We looked for the biaxial strain in the (001) plane that brings the volume per atom of SrZrO3 (I4/mcm) to 14.607 Å³ (tolerance 0.050 Å³), calculating with CHGNet 0.3.0+D3(BJ) in the chgnet package. Calculations can only be run at the following settings: -2.4, -1.2, 0, +1.2 and +2.4 %.

The first run, at 0 %, gives 14.086 Å³.

At this stage the value is too low. Given that stretching a crystal usually gives it more volume, the next setting is +1.2 %, at 14.334 Å³.

Linearly, the target should lie near +2.5 %. The closest setting available is +2.4 %, and it gives 14.578 Å³.

Close enough to 14.607 Å³, so the search is complete.